The task is to pick, from 9 crystals of three elements, a crystal whose mean nearest-neighbour distance is 3.603 Å, give or take 0.020 Å. Each candidate is calculated in turn with r2SCAN, using GPAW.

For each candidate, the mean atomic mass is already available. The table below lists it.

| candidate | mean atomic mass (u) |
|---|---|
| Al2SbP (P4/mmm) | 52 |
| InCuGe (half-Heusler) | 84 |
| Cd2SeS (P-6m2) | 84 |
| TiGeO4 (I-4m2) | 31 |
| Nb2Ru9Mo (P4/mmm) | 99 |
| Cu3BiTe4 (Fmm2) | 114 |
| AlAgTe2 (P-42_1m) | 98 |
| Ba4BiSb (P4/mmm) | 147 |
| Hf2TiC3 (P-3m1) | 73 |

Earlier calculations on crystals of three elements show a trend that guides our choice: crystals of this kind with a higher mean atomic mass mostly have a larger mean nearest-neighbour distance. Our first choice is Cd2SeS, and the calculation gives 2.782 Å. Since the value is too low, a crystal with a higher mean atomic mass is chosen next. This is Cu3BiTe4, with 114 u, and it gives 2.608 Å. Here the rule of thumb fails: Cu3BiTe4 takes us away from the target. The mean atomic mass is a useful guide, but not the only thing that counts. We go on to the next step. Since the value is too low, a crystal with a higher mean atomic mass is chosen next. This is Ba4BiSb, with 147 u, and it gives 3.608 Å. Because this result is within the tolerance, this crystal is the one we were looking for.